Searching crystals of space group P4/mmm that contain germanium for a target minimum direct gap

The task is to find, among 9 crystals of space group P4/mmm that contain germanium, a crystal with a minimum direct gap of 0.439 eV, to within 0.060 eV, calculating one candidate at a time with PBEsol in GPAW.

Each candidate's volume per atom is already known from earlier calculations, and the table below lists them:

```
candidate   volume per atom (Å³)
ScTaGe2O6                   12.6
MgSc2GeO6                   10.3
Ba3GeSe4                    32.5
Ba2HfGeO6                   13.3
Ca4SiGe                     30.0
ZrHfGe2O6                   13.5
CsTlGe2Cl6                  27.6
TaAlGe2O6                   11.4
Y2MgGeO6                    10.7
```

Among earlier results for crystals of space group P4/mmm that contain germanium, those with a larger volume per atom mostly have a smaller minimum direct gap, so that is what guides the choice here.

We start with ScTaGe2O6, and its minimum direct gap comes out as 1.433 eV.

The result is too high, so a crystal with a larger volume per atom comes next: CsTlGe2Cl6, with a volume per atom of 27.6 Å³. It gives 0.483 eV.

So the search stops here, since this crystal is the one we were after, found after two runs.